## Finding the pressure that gives Ta2O5 (I4/mmm) a target volume per atom

Using SevenNet at the SevenNet-l3i5 level, we search for the pressure that brings the volume per atom of Ta2O5 (I4/mmm) to 18.48 Å³ within 0.04 Å³. The accessible settings are limited to 0, 2, 4 and 6 GPa.

The first run, at 0 GPa, gives 19.28 Å³.

Because pressure lowers the volume per atom, a result that is too high points to 2 GPa as the next setting. This run gives 19.01 Å³.

Next comes 6 GPa, the setting closest to the linear estimate of about 5.9 GPa. It gives 18.50 Å³.

The result agrees with the target of 18.48 Å³ within the tolerance, and the search is complete.

For reference, each run is given below in chronological order.

```
pressure (GPa)	volume per atom (Å³)
0	19.28
2	19.01
6	18.50
```